The target is a volume per atom of 13.09 Å³ for Si2GeO6 (C2), within 0.01 Å³, and the variable to adjust is the strain along [001] under uniaxial stress. Each run was a calculation with PET-OMAD-S in UPET 0.3.1. Because the available runs cover just -1.5, -0.75, 0, +0.75 and +1.5 %, the question can only be answered to the resolution of these settings.

Starting at -0.75 % gives a value of 13.04 Å³. It is known that stretching a crystal usually gives it more volume. As the result up to this point was too low, this pointed towards 0 %, which gave 13.09 Å³. This lies close enough to the target of 13.09 Å³, and the search was therefore stopped after two runs.